# Selecting from point defects in crystals that contain silicon by maximum gap near the Fermi level

This section searches 11 point defects in crystals that contain silicon for one with a maximum gap near the Fermi level of 1.712 eV, within 0.100 eV, calculating one candidate at a time with LDA in GPAW. Known values of distance to the site's neighbours, from earlier calculations, are collected in the table below for all candidates.

```
candidate,crystal structure,defect,mean distance to neighbours (Å)
Si9Ge,R3m,"Al-doped, cell of 40 atoms",2.41
SiC,R-3m,"P-doped, cell of 28 atoms",1.84
Si3Ge,P3m1,"Ga-doped, cell of 36 atoms",2.39
Si5GeN8,Pm,"O-doped, cell of 42 atoms",1.79
Mg2SiSnN4,I-4,"Ge-doped, cell of 32 atoms",1.86
Si3Ge3N8,R3,"Sb-doped, cell of 28 atoms",2.03
Si4Ge5Sn,I-4,"Ga-doped, cell of 30 atoms",2.42
SiGeN2O,Cc,25% Al,1.82
Si5Ge,P2/m,"As-doped, cell of 24 atoms",2.43
Si4SnC5,Cm,"B-doped, cell of 30 atoms",1.93
Si2Ge,P3m1,"Bi-doped, cell of 36 atoms",2.63
```

Earlier results for point defects in crystals that contain silicon show that those with a larger distance to the site's neighbours mostly have a smaller maximum gap near the Fermi level. This guides the choice of candidates. First comes Ga-doped Si4Ge5Sn, whose maximum gap near the Fermi level comes out as 0.366 eV. This is too low, so a crystal with a smaller distance to the site's neighbours comes next: Sb-doped Si3Ge3N8, whose distance to the site's neighbours is 2.03 Å. It gives 1.674 eV. The target of 1.712 eV is met within the tolerance by this crystal, and no further candidates are needed.